# A screen of films that contain silicon for a chosen ionisation energy

We search 13 films that contain silicon for one with an ionisation energy of 8.6 eV to within 0.1 eV. Candidates are calculated one after another using PBEsol in the unnamed code. As a starting point, the table below gives the mean nearest-neighbour distance of each candidate, taken from earlier calculations.

```json
[
  {"candidate": "Si6Sb2N4O3(010)", "crystal structure": "–", "film": "8 Å, Sb at the surface", "mean nearest-neighbour distance (Å)": 1.756},
  {"candidate": "Cu2SiS3(110)", "crystal structure": "Cmc2_1", "film": "10.9 Å", "mean nearest-neighbour distance (Å)": 2.149},
  {"candidate": "Si5Ge3C2(010)", "crystal structure": "Cm", "film": "3.5 Å", "mean nearest-neighbour distance (Å)": 2.027},
  {"candidate": "Th5Si5S4O16(110)", "crystal structure": "–", "film": "13 Å, S at the surface", "mean nearest-neighbour distance (Å)": 1.829},
  {"candidate": "CdCu2SiTe4(100)", "crystal structure": "I-42m", "film": "15.2 Å", "mean nearest-neighbour distance (Å)": 2.534},
  {"candidate": "TiSiN2O(010)", "crystal structure": "Cc", "film": "8.7 Å", "mean nearest-neighbour distance (Å)": 1.693},
  {"candidate": "Sr3SiO(001)", "crystal structure": "Pnma", "film": "7.0 Å", "mean nearest-neighbour distance (Å)": 2.572},
  {"candidate": "SiO2(101)", "crystal structure": "P4_12_12", "film": "8.2 Å", "mean nearest-neighbour distance (Å)": 1.631},
  {"candidate": "HfSi4C5(100)", "crystal structure": "I-4", "film": "14.1 Å", "mean nearest-neighbour distance (Å)": 1.881},
  {"candidate": "CdSiN2(010)", "crystal structure": "Pna2_1", "film": "6.7 Å", "mean nearest-neighbour distance (Å)": 1.816},
  {"candidate": "ThHfSi2O8(100)", "crystal structure": "I-4m2", "film": "6.9 Å", "mean nearest-neighbour distance (Å)": 1.732},
  {"candidate": "WMoSi2C4(11-20)", "crystal structure": "P3m1", "film": "4.6 Å", "mean nearest-neighbour distance (Å)": 1.873},
  {"candidate": "SiGe2Pb(11-20)", "crystal structure": "P3m1", "film": "8.3 Å", "mean nearest-neighbour distance (Å)": 2.469}
]
```

Earlier results for films that contain silicon show that those with a larger mean nearest-neighbour distance mostly have a lower ionisation energy. This tendency guides the choice among the candidates.

The search begins with Cu2SiS3(110). Its ionisation energy is 5.4 eV.

The result lies below the target. Moving to a smaller mean nearest-neighbour distance, we calculate TiSiN2O(010) (mean nearest-neighbour distance 1.693 Å) and find 5.1 eV.

Against the expected trend, TiSiN2O(010) moves the result away from the target, which shows that the mean nearest-neighbour distance is not all that counts. We continue the search. With the result below the target, we continue with SiO2(101), whose mean nearest-neighbour distance is smaller at 1.631 Å. It gives 8.6 eV.

This crystal is therefore the one that was sought, and the search ends after three runs.